The aim is to find the biaxial strain in the (001) plane at which the density of Si2GeN4 (Imma) reaches 4.80 g/cm³, within 0.01 g/cm³. This is determined by calculations with GFN1-xTB in tblite. Runs can be carried out at -2.4, -1.6, -0.8 and 0 % only.

At 0 %, the starting point, the calculation returns 4.65 g/cm³.

The present value is too low. As stretching a crystal usually lowers its density, the appropriate next setting is -0.8 %. The calculation at this setting gives 4.71 g/cm³.

The direction of the last step was correct, though the target was not yet reached. A run at -1.6 %, further along, yields 4.76 g/cm³.

A straight line through the last two runs reaches the target at about -2.24 %. The nearest available setting is -2.4 %, which gives 4.81 g/cm³.

This is sufficiently close to 4.80 g/cm³, and the search concludes at this point.